**Selecting crystals that contain chromium by their bulk modulus**

The aim was to find which of 11 crystals that contain chromium has a bulk modulus of 90 GPa, within 7 GPa. Candidates were calculated one after another using PET-OMat-S in UPET 0.3.1. The table below lists the formation energy of each candidate, taken from earlier calculations.

```
candidate           formation energy (eV/atom)
Cr4GeS8 (F-43m)                         -0.623
Nb2Cr2SiC3 (P3m1)                       -0.200
MnCr3GaSn (P4mm)                         0.132
NbVCrN3 (P-62m)                         -0.849
Ta2Cr3CN4 (Amm2)                        -0.619
MnCrNi2As2 (Pmm2)                       -0.141
Hf3Ti3Cr2N8 (Immm)                      -1.440
TaCrN2 (P-6)                            -0.706
Zn4Cr3Cu (Im-3m)                         0.224
Cr3Fe3Sn2 (P-6m2)                        0.204
TiVCr4C4 (C2/m)                         -0.304
```

In earlier results for crystals that contain chromium, crystals whose formation energy is higher mostly have a lower bulk modulus. We rely on this trend when selecting candidates.

1. For the first candidate, MnCrNi2As2, the bulk modulus came out as 110 GPa.
2. The value was too high. The next candidate, MnCr3GaSn, has a higher formation energy of 0.132 eV/atom, and it gave 151 GPa.
3. Contrary to the rule of thumb, MnCr3GaSn moved the result away from the target. Factors other than the formation energy must also play a part. Since the value was above the target, we chose a crystal with a higher formation energy. The choice was Zn4Cr3Cu, at 0.224 eV/atom, which gave 93 GPa.

It is therefore the crystal that was looked for. The search required three runs.